Control of the lattice parameter a of Te2C (P4_2/mnm) through the pressure

To find the pressure that gives Te2C (P4_2/mnm) a lattice parameter a of 6.730 Å within 0.030 Å, I ran a series of HSE06+D3 calculations with VASP. Only a fixed set of settings could be run, namely 0, 0.5, 1, 1.5 and 2 GPa.

The first run, at 0 GPa, gave 7.080 Å. It is known that pressure usually shortens the lattice parameters. Because the current value was too high, this pointed to 1 GPa as the next setting, and the run there gave 6.715 Å. The target is met at 1 GPa, with 6.715 Å. An interpolation between the runs places the exact value of 6.730 Å at about 0.959 GPa.